Density of states near the Fermi level of films with (101) faces that contain phosphorus: search for a set value

Of 9 films with (101) faces that contain phosphorus, one with a density of states near the Fermi level of 0.46 states/eV per atom, within 0.01 states/eV per atom, is sought. Each candidate is calculated in turn with PBEsol in Quantum ESPRESSO 7.5. Earlier calculations give the following values of mean nearest-neighbour distance for the candidates.

| candidate | crystal structure | film | mean nearest-neighbour distance (Å) |
|---|---|---|---|
| TaP4(101) | P4/mmm | 10.8 Å | 2.25 |
| BaMn2P2(101) | – | 7 Å, P at the surface | 2.42 |
| Zr4AuP(101) | P4/mcc | 8.3 Å | 2.67 |
| Ca3Co6As4P2(101) | – | 11 Å, P at the surface | 2.35 |
| BaMn2SbP(101) | – | 7 Å, Sb at the surface | 2.48 |
| BaRu2P2(101) | I4/mmm | 11.4 Å | 2.50 |
| SrCo2P2(101) | I4/mmm | 10.6 Å | 2.33 |
| LaRu2P2(101) | I4/mmm | 7.5 Å | 2.45 |
| BaMn2AsP(101) | – | 7 Å, As at the surface | 2.45 |

Among films with (101) faces that contain phosphorus, a larger mean nearest-neighbour distance has mostly gone with a higher density of states near the Fermi level in earlier results. The choice of candidate follows this trend.

First candidate: BaMn2SbP(101), with a density of states near the Fermi level of 0.80 states/eV per atom.

Since the last result is too high, the next candidate has a smaller mean nearest-neighbour distance: TaP4(101), at 2.25 Å, giving 0.45 states/eV per atom.

The target is 0.46 states/eV per atom, and this crystal meets it. Total: two runs.